We searched among 12 crystals of space group Cm for one with a minimum direct gap of 1.58 eV, within 0.20 eV, calculating the minimum direct gap with HSE06 in the unnamed code for one candidate at a time. The geometries underlying these results were relaxed with r2SCAN in a preceding step. The table below gives the known mean atomic mass for every candidate.

| candidate | mean atomic mass (u) |
|---|---|
| AlIn4Sb5 | 109.51 |
| Y7AlN8 | 47.59 |
| GaIn4Sb3As2 | 104.41 |
| ZnGaCuSe3 | 72.59 |
| B6PN5 | 13.82 |
| CuCNO | 26.39 |
| ZrHfTi2O8 | 41.12 |
| Ga6Sb5As | 91.84 |
| Ga7Sb4As3 | 85.70 |
| Al6AsN5 | 25.57 |
| WSnO5 | 54.65 |
| Al7Sb4As3 | 64.33 |

The choice of candidates was guided by earlier results for crystals of space group Cm, in which a higher mean atomic mass mostly goes together with a smaller minimum direct gap.

The search started with ZnGaCuSe3, whose minimum direct gap comes out as 1.20 eV. The value falls short of the target, and we therefore selected Al7Sb4As3, whose mean atomic mass of 64.33 u is lower. Its calculation gives 1.71 eV. This crystal is therefore the one sought, and the search ended after two runs.